**A screen of films that contain titanium for a chosen electron affinity**

Which of 8 films that contain titanium has an electron affinity of 1.081 eV, within 0.200 eV? The electron affinity is calculated for one candidate at a time with PBE+U in SIESTA. Relaxation of the crystal structures had been carried out earlier, with PBEsol.

As a starting point, the table below gives the band gap of each candidate, taken from earlier calculations.

| candidate | crystal structure | film | band gap (eV) |
|---|---|---|---|
| TiGeO4(010) | Cmmm | 9.6 Å | 1.1 |
| TiO2(110) | rutile | 9.7 Å | 1.8 |
| HfTiO4(110) | C2/m | 10.9 Å | 3.6 |
| Ti5Se2O8(001) | – | 12 Å, Se at the surface | 0.7 |
| Ti5S2O8(001) | – | 12 Å, S at the surface | 1.2 |
| Sr2ZrTiO6(100) | I4/m | 5.6 Å | 3.9 |
| ZrTiO4(100) | C2/m | 10.1 Å | 2.2 |
| Sr2HfTiO6(100) | I4/m | 5.6 Å | 3.9 |

Earlier results for films that contain titanium show a tendency for the electron affinity to be smaller when the band gap is larger. This is used to guide the selection.

Starting with TiO2(110), we obtain an electron affinity of 5.450 eV. With the result above the target, we continue with Sr2ZrTiO6(100), whose band gap is larger at 3.9 eV. It gives 1.142 eV. The search thus ends with this crystal, which meets the target within the tolerance.